Which of 15 crystals of space group Imma reaches a band gap of 1.676 eV, within 0.100 eV? To answer this, the band gap is calculated with PBE in the unnamed plane-wave code, one candidate after another. Earlier calculations have already provided the formation energy for every candidate, and these values are collected below.

```
candidate	formation energy (eV/atom)
ZnCdSiS4	-0.501
TiSnS4	-0.775
MoSnS4	-0.429
SrSnO3	-2.192
SrZrO3	-3.285
ScInN2	-0.727
ZrSnS4	-0.905
HfSnS4	-0.917
TiNbN2	-1.344
CoNiSi4	-0.448
ZrHfSi2S2	-1.179
La2ZrHfO7	-3.512
FeCoSi4	-0.364
ZrPtS4	-0.856
ReSnS4	-0.313
```

For crystals of space group Imma, earlier results indicate that a higher formation energy mostly comes with a smaller band gap. This relation is used to direct the search. The search opens with ZrHfSi2S2, for which the band gap comes to 0.000 eV. The result lies below the target, so the next candidate should have a lower formation energy. This is SrSnO3, whose formation energy is −2.192 eV/atom, and it yields 1.638 eV. This crystal thus meets the target of 1.676 eV, which concludes the search.